## Finding the thickness of a hydrogen-capped film with (11-20) faces that gives Si3Sn (R3m) the wanted electron affinity

We look for the thickness of a hydrogen-capped film with (11-20) faces that brings the electron affinity of Si3Sn (R3m) to 3.51 eV, with a tolerance of 0.01 eV. The calculations use PBE as implemented in Quantum ESPRESSO 7.5. The choice is restricted to the settings 6.1, 8.1, 10.2 and 12.2 Å, since runs are possible at these values only.

Our first run is at 12.2 Å and gives 3.64 eV. Next came 8.1 Å, which gave 3.51 eV. It was chosen because the first run, made at the outermost setting, had produced a value that was too high, leaving only the settings on one side. This meets the tolerance, and the search ends here, having taken two runs in total.